Among 14 crystals that contain sulfur, we look for one with a shear modulus of 15 GPa ± 1 GPa. Candidates are calculated one by one with r2SCAN+D3(BJ) in the unnamed code.

Earlier calculations give the formation energy of each candidate:

```
candidate          formation energy (eV/atom)
ScGaAu2S4 (P-3m1)                      −0.999
Th2Se3S3 (Pm)                          −1.704
Ga2SeS (Cm)                            −0.755
YBiS2O (P4/nmm)                        −2.011
Cd3TeS2 (I-4m2)                        −0.711
Ti3TeS5 (Cm)                           −1.312
Zn2Cd4TeS5 (P3m1)                      −0.806
PH2C8SF3 (P-1)                         −0.349
LuBiS2O (P4/nmm)                       −1.941
Sn2Te3S (Fmm2)                         −0.202
ThS3 (P2_1/m)                          −1.848
Ga4Se3S (P3m1)                         −0.713
Zn3TeS2 (I-4m2)                        −0.809
HfMoS4 (P-6m2)                         −1.272
```

Earlier calculations on crystals that contain sulfur show formation energies and shear moduli mostly moving in opposite directions: a higher formation energy tends to come with a lower shear modulus. The search relies on this. The first candidate is ThS3, with a shear modulus of 19 GPa. To bring the value down, the next choice has a higher formation energy: Th2Se3S3, with −1.704 eV/atom, giving 17 GPa. The value is too high. Moving to a higher formation energy, we take Ti3TeS5, whose formation energy is −1.312 eV/atom, and obtain 24 GPa. The result for Ti3TeS5 moved away from the target, against the rule of thumb, so the formation energy is not all that counts. The search continues. Since the value exceeds the target, we pick Cd3TeS2, with a higher formation energy of −0.711 eV/atom. Its result is 15 GPa. The result meets the target, so this crystal ends the search.